This part asks at which strain along [001] under uniaxial stress the volume per atom of Sc2GeTe2Se2 (Imm2) comes to 25.149 Å³, with a tolerance of 0.040 Å³. To answer this, calculations were run with PET-OMAD-S in UPET. Only a fixed set of settings is available for the runs, namely -3.6, -2.4, -1.2 and 0 %.

The search starts at 0 %, where the result is 25.430 Å³. Because stretching a crystal usually gives it more volume, and the value at this point is too high, it makes sense to move to -1.2 %. This run gave 25.173 Å³. The result is within the tolerance, so the search is complete after two runs.